We searched 11 crystals that contain gallium for a crystal whose effective hole mass equals 0.29 mₑ to within 0.02 mₑ, calculating one candidate at a time with PBEsol+D3 in GPAW 26.7.0.

The table below gives the band gap for each candidate, as obtained in previous calculations.

<table>
<tr><th>candidate</th><th>structure</th><th>band gap (eV)</th></tr>
<tr><td>AlGa2As2P</td><td>Imm2</td><td>1.3</td></tr>
<tr><td>Al2Ga4As5P</td><td>P1</td><td>1.1</td></tr>
<tr><td>GaIn2P3</td><td>Imm2</td><td>0.9</td></tr>
<tr><td>GaIn3H12</td><td>R-3m</td><td>0.3</td></tr>
<tr><td>Ga3InSe4</td><td>P3m1</td><td>0.5</td></tr>
<tr><td>GaB5P6</td><td>P31m</td><td>0.8</td></tr>
<tr><td>Ga3AlN4</td><td>P3m1</td><td>2.2</td></tr>
<tr><td>Ga3AlAs4</td><td>P3m1</td><td>0.7</td></tr>
<tr><td>GaB3N4</td><td>P-43m</td><td>3.6</td></tr>
<tr><td>Al2Ga4AsP5</td><td>P1</td><td>1.4</td></tr>
<tr><td>Al2GaAs2P</td><td>P3m1</td><td>1.2</td></tr>
</table>

Among crystals that contain gallium, earlier results showed that the effective hole mass was mostly larger where the band gap was larger, and candidates were chosen accordingly.

The search began with Ga3InSe4, which gave 0.15 mₑ. The value was below the target. A crystal with a larger band gap, Al2GaAs2P at 1.2 eV, was calculated next and yielded 0.20 mₑ. From the last two results, a straight line indicated a band gap of about 2.5 eV. Of the crystals not yet calculated, Ga3AlN4 (2.2 eV) was closest and gave 0.53 mₑ. A linear estimate from the two most recent results put the target near a band gap of 1.5 eV. The closest remaining candidate was Al2Ga4AsP5, with 1.4 eV, which yielded 0.29 mₑ. This value agreed with the target of 0.29 mₑ within the tolerance, and the crystal was taken as the one sought.